Chlorine-doped crystals selected by their change in volume per atom

Using PBEsol in VASP 6.6.1, we calculate the change in volume per atom of 14 chlorine-doped crystals one at a time until one reaches 3.2 %, within 0.2 %. Earlier calculations provide the distance to the site's neighbours for all of the candidates, summarised in the table that follows.

```
candidate	crystal structure	defect	mean distance to neighbours (Å)
BeSe	zinc blende	Cl-doped, cell of 54 atoms	2.34
Zr3O	R-3c	Cl-doped, cell of 32 atoms	2.43
KLaTi2O6	P4/mmm	Cl-doped, cell of 40 atoms	2.31
SrTiO3	P4/mmm	Cl-doped, +1.5% biaxial strain in the (001) plane, cell of 30 atoms	2.35
IrRuO4	Cmmm	Cl-doped, −1.5% biaxial strain in the (100) plane, cell of 24 atoms	2.19
NiO	R-3m	Cl-doped, cell of 28 atoms	2.24
Cu2ZnSnSe4	I-42m	Cl-doped, cell of 32 atoms	2.58
Ca4Te3Se	Pm-3m	Cl-doped, cell of 32 atoms	3.25
Ta3Nb3B4C2	P-3m1	Cl-doped, cell of 36 atoms	2.55
HfTaB2	P4/mmm	Cl-doped, cell of 32 atoms	2.45
Sr2NiWO6	I4/m	Cl-doped, cell of 30 atoms	2.36
Ca6Pb2SeN	Fm-3m	Cl-doped, cell of 40 atoms	2.76
Zn5CdS6	P3m1	Cl-doped, cell of 36 atoms	2.60
YS	rock salt	Cl-doped, cell of 32 atoms	2.85
```

Earlier results give a useful pointer here: among chlorine-doped crystals, those with a larger distance to the site's neighbours tend, in most cases, to have a smaller change in volume per atom.

The search starts with Cl-doped Ca6Pb2SeN, whose change in volume per atom is found to be −1.3 %. That falls short of the target, which points to a smaller distance to the site's neighbours. The next candidate is Cl-doped IrRuO4 (2.19 Å), and it yields 3.7 %. From a linear estimate based on the last two results, the target should lie at a distance to the site's neighbours near 2.25 Å. The nearest remaining candidate, Cl-doped NiO at 2.24 Å, gives 3.8 %. For Cl-doped NiO, the value moved the wrong way despite its distance to the site's neighbours, which shows that other factors play a part. The search goes on. Since the value is too high, we move to a crystal with a larger distance to the site's neighbours, namely Cl-doped BeSe at 2.34 Å. Its result is −0.3 %. A linear estimate from the last two results suggests a distance to the site's neighbours near 2.25 Å. The closest remaining candidate is Cl-doped KLaTi2O6, with 2.31 Å, which yields 3.3 %. The search thus ends with this crystal, which matches the target of 3.2 % within the tolerance. In total it took five runs.